Which biaxial strain in the (001) plane brings the band gap of Sr3HfSnO7 (I4mm) to 2.99 eV, within 0.01 eV? Calculations with revPBE, done in SIESTA, settle this. These calculations start from structures relaxed with another method, PBEsol. Only the settings 0, +0.75, +1.5 and +2.25 % can be computed.

The first run, at 0 %, gives 3.07 eV.

The value from the first run is too high. That run used an extreme setting, so only one direction is left. We take +1.5 % next. The result is 2.91 eV.

A straight line through the last two runs reaches the target at about +0.75 %. The nearest available setting is +0.75 %. It gives 2.99 eV.

At +0.75 %, the result is 2.99 eV. The target is met after three runs.